The question is which strain along [100] under uniaxial stress brings the band gap of Mg3ZnO4 (Pmmm) to 3.07 eV, within 0.01 eV. Runs with PBEsol in VASP are used to find it. The search is restricted to -3, -2, -1 and 0 %, since runs are possible at these settings alone.

The first run, at -2 %, gives 3.01 eV. This value is too low. A single run does not show which way to go, so a second run is made at -1 %. It gives 2.96 eV. A linear estimate puts the target at roughly -3.2 %. The nearest setting, -3 %, gives 3.06 eV. The result meets the target of 3.07 eV within the tolerance. No further run is needed, and the search ends after three runs.